Which biaxial strain in the (010) plane gives Cu2SiS3 (Cmc2_1) the right mean nearest-neighbour distance

Here we're looking for the biaxial strain in the (010) plane that gives Cu2SiS3 (Cmc2_1) a mean nearest-neighbour distance of 2.1789 Å, within 0.0008 Å. The calculations are done with PBEsol in the unnamed plane-wave code. We can only run it at 0, +0.75, +1.5 and +2.25 %, so those are the settings to pick from.

At +2.25 %, the result is 2.1836 Å. So far the result is too high. The physics helps here: stretching a crystal usually moves its atoms apart. Following that, we pick +1.5 %, which comes out at 2.1785 Å. This result meets the target within the tolerance, and with two runs made, we're finished.